**Crystals of two elements screened for a target minimum direct gap**

The task is to find, among 12 crystals of two elements, a crystal with a minimum direct gap of 3.851 eV, within 0.200 eV. Candidates are calculated one after another with PBE+D3(BJ) in CP2K 2026.2. Earlier calculations give the formation energy for each candidate, as shown below.

| candidate | formation energy (eV/atom) |
|---|---|
| InSe (P-6m2) | −0.4854 |
| GeO2 (I-4m2) | −1.5033 |
| Sb2S3 (C2/m) | −0.3099 |
| GaS (P6_3mc) | −0.7651 |
| RbBr (rock salt) | −2.0112 |
| P2Se3 (P2_1/c) | 0.0980 |
| Sb2Te3 (Pnma) | −0.0705 |
| SnO2 (P3_121) | −1.1971 |
| LiF (rock salt) | −3.0425 |
| AlN (P6_3/mmc) | −1.4520 |
| SiGe3 (P3m1) | 0.0257 |
| BAs (zinc blende) | −0.0126 |

Since earlier results for crystals of two elements show that a higher formation energy mostly comes with a smaller minimum direct gap, the candidates are chosen with this in mind.

The calculation for Sb2S3, the first candidate, yields 0.848 eV. The result falls short of the target. The next candidate therefore has a lower formation energy: AlN (−1.4520 eV/atom), which gives 3.828 eV. This agrees with the target of 3.851 eV within the tolerance, which identifies the crystal sought after two runs.